**Which share of Sc replaced by Al gives ScNi (CsCl type) the density of states near the Fermi level we want**

Here's the question. At what share of Sc replaced by Al does the density of states near the Fermi level of ScNi (CsCl type) reach 0.434 states/eV per atom, within 0.010 states/eV per atom? We answer it with PBEsol calculations in VASP 6.6.1. The choices are 0, 33.3, 66.7 and 100 %. Those are the only settings we can run.

Let's begin at 0 %. We get 0.695 states/eV per atom. The first run used the extreme setting. Its value came out too high. That leaves one direction. We try 33.3 % and get 0.651 states/eV per atom. The value moved toward the target but stopped short. So we try 66.7 %, further along. It gives 0.532 states/eV per atom. The straight line through the last two results reaches the target near 94 %. So next is 100 %, the closest we have. That gives 0.439 states/eV per atom. Close enough to 0.434 states/eV per atom. We can stop.